**CO2 (P3_221): change in volume per atom against pressure**

Which pressure gives CO2 (P3_221) a change in volume per atom of -3.8 %, within 0.2 %? This is found by calculation, with PBE in Quantum ESPRESSO. No setting other than 2.5, 5, 7.5 and 10 GPa can be run.

The search begins at 2.5 GPa, which gives -1.3 %.

The first run used the setting at one end of the range, and its value was too high. Only settings on one side remain, so 5 GPa is next. It gives -2.5 %.

A straight line through the last two runs reaches the target at about 7.7 GPa. The nearest available setting, 7.5 GPa, gives -3.7 %.

This lies close enough to the target of -3.8 %, and the search stops after three runs.